# Locating a crystal with a given maximum zone-centre phonon frequency without LO shift among crystals of space group P3m1

We have 10 crystals of space group P3m1 and want one with a maximum zone-centre phonon frequency without LO shift of 347 cm⁻¹, give or take 20 cm⁻¹. The maximum zone-centre phonon frequency without LO shift is obtained from r2SCAN calculations in the unnamed plane-wave code, for one candidate after another. From earlier calculations, the candidates have these values of volume per atom:

| candidate | volume per atom (Å³) |
|---|---|
| AlIn3As4 | 27.0 |
| Ga3AlN4 | 11.1 |
| HfCuN2 | 11.7 |
| Mg3SeS2 | 23.8 |
| AlNiCu | 12.0 |
| Si5Ge | 20.5 |
| Cd4Se3S | 28.0 |
| ZrSi7C8 | 11.0 |
| Mg2Zn2TeS3 | 23.4 |
| In6As5P | 28.0 |

In earlier results for crystals of space group P3m1, candidates with a larger volume per atom have mostly had a lower maximum zone-centre phonon frequency without LO shift, which points the search in a useful direction.

For the first candidate, Cd4Se3S, the calculation gives 273 cm⁻¹. Since this falls short, we choose a candidate with a smaller volume per atom, namely AlIn3As4 (27.0 Å³). Its result is 353 cm⁻¹. That matches 347 cm⁻¹ within the tolerance, so this crystal is the one sought, found after two runs.